We look for a crystal among 12 crystals that contain silicon whose band gap is 6.97 eV, to within 0.30 eV. Each candidate is calculated in turn with G0W0@HSE06, using VASP 6.6.1. These calculations start from structures that had previously been relaxed with HSE06. Each candidate's mean atomic mass, which is known beforehand, is given below.

```
candidate,mean atomic mass (u)
HfSiO4 (F-43m),45.1
SiPbO4 (F-43m),49.9
ZrHf2SiC4 (P3m1),65.5
SrGaSiH (P3m1),46.6
SiGeO4 (F-43m),27.5
TiSiO4 (F-43m),23.3
SiGeO4 (I-4),27.5
SiC (P3m1),20.0
TiSi3O8 (P3m1),21.7
SnSiO4 (F-43m),35.1
MgSiP2 (I-42d),28.6
Zr2TiSiO8 (Cmm2),32.2
```

In earlier results for crystals that contain silicon, crystals with a higher mean atomic mass were mostly found to have a smaller band gap. This is taken into account when selecting the next candidate.

We start with SiGeO4 (F-43m), which gives 8.54 eV.

This is too high, so a crystal with a higher mean atomic mass is next: SnSiO4, whose mean atomic mass is 35.1 u. It gives 7.07 eV.

It matches the target of 6.97 eV within the tolerance, and the search stops after two runs.